At what biaxial strain in the (110) plane does Al2BAs3 (I-4m2) arrive at an isotopically pure lattice thermal conductivity at 300 K of 37.54 W/(m K), give or take 0.10 W/(m K)? The search below answers this with PBEsol calculations in GPAW. Runs are available at -1.5, -1, -0.5 and 0 % and at no other settings.

At −1 %, the opening run comes out at 38.26 W/(m K).

Too high, then. With just one result there is no telling which way to turn, so the search tries −1.5 % next and obtains 37.58 W/(m K). With that, the target of 37.54 W/(m K) is met within the tolerance, and two runs turned out to be enough.